The task is to identify which of 13 crystals that contain ruthenium has a net spin moment per atom of 1.076 μB, within 0.040 μB. The net spin moment per atom is calculated with PBE in Quantum ESPRESSO, one candidate at a time.

The table below lists the density of states near the Fermi level of the candidates, taken from earlier calculations.

```
candidate   structure  DOS within 0.2 eV of the Fermi level (states/eV per atom)
La2AlRuO6        C2/m                                                       0.46
Al2RuBiO6          R3                                                       0.45
CaRuO3         I4/mcm                                                       0.47
Co4CuRu          C2/m                                                       1.23
PdRuSi          P-62m                                                       0.87
Co2AgRu          P3m1                                                       0.96
RuWCN            Pmm2                                                       0.68
BaCaRu2O6       I-42m                                                       0.40
CoRu             P3m1                                                       1.12
Co2NiRu          Pmm2                                                       1.20
SrRuO3           Imma                                                       0.38
Al2CoCuRu2       Cmmm                                                       0.81
SrRu2PbO6       I-42m                                                       0.48
```

The choice of candidates is guided by earlier results for crystals that contain ruthenium, in which a higher density of states near the Fermi level mostly accompanies a larger net spin moment per atom.

La2AlRuO6 is calculated first. Its net spin moment per atom is 0.100 μB.

As the result falls short of the target, the next candidate should have a higher density of states near the Fermi level. Co4CuRu, at 1.23 states/eV per atom, is chosen and yields 1.092 μB.

This result matches the target within the tolerance, so the crystal is the one being looked for. The search required two runs.